Searching crystals of two elements for a wanted mean nearest-neighbour distance

The task: find, among 9 crystals of two elements, one with a mean nearest-neighbour distance of 1.92 Å, to within 0.03 Å. Each candidate is calculated separately with Tersoff in LAMMPS 22 Jul 2025. For every candidate, we already know the mean atomic mass:

| candidate | structure | mean atomic mass (u) |
|---|---|---|
| SiO2 | I-4 | 20 |
| SiGe | P1 | 50 |
| Si2C | P-3m1 | 23 |
| SiC | P4_2/mnm | 20 |
| Si7C | R3m | 26 |
| SiGe | P-6m2 | 50 |
| Si5C3 | P-43m | 22 |
| SiO2 | Cc | 20 |
| Si9C | Imm2 | 26 |

In crystals of two elements, mean atomic mass and mean nearest-neighbour distance mostly rise together: a higher mean atomic mass goes with a larger mean nearest-neighbour distance. Earlier results show this, and we use it here. The search begins with SiO2 (I-4), which gives 1.64 Å. Too low. We move to a higher mean atomic mass and pick Si7C, whose mean atomic mass is 26 u. This gives 2.17 Å. A straight line through the last two results reaches the target at a mean atomic mass near 23 u. The closest candidate still left is Si2C (23 u), which gives 1.93 Å. This is the crystal we wanted. It took three runs.